Finding the share of Sn replaced by Pb that gives LaSnO (P4/nmm) the wanted mean nearest-neighbour distance

At which share of Sn replaced by Pb does the mean nearest-neighbour distance of LaSnO (P4/nmm) come to 2.611 Å, within 0.002 Å? Calculations with HISS in the unnamed plane-wave code answer this. You may choose from 0, 25, 50, 75 and 100 %, and no other settings are possible.

We start at 50 % and obtain 2.632 Å. At this point the result is too high, but one run cannot show the direction. A second run at 100 % yields 2.653 Å. The last step went the wrong way, so the next run is at 25 %, on the other side. It gives 2.621 Å. The last two runs, joined by a straight line, point to about 2 %. At 0 %, the nearest setting available, the result is 2.612 Å. With this, the result is within the tolerance and we stop after four runs.